### Density of In2Au (antifluorite) as a function of pressure

Calculations with PET-OMat-S in UPET are used to locate the pressure at which the density of In2Au (antifluorite) equals 10.7 g/cm³ to within 0.1 g/cm³. Runs are available only at 0, 2, 4 and 8 GPa.

Run 1 at 0 GPa: 9.7 g/cm³. The current value is too low, and pressure raises the density. This points to 2 GPa as the next setting. It gives 10.0 g/cm³. The last two results, joined by a straight line, point to about 6.7 GPa. We run the nearest available setting, 8 GPa, and obtain 10.7 g/cm³. This is within the tolerance, and the search ends.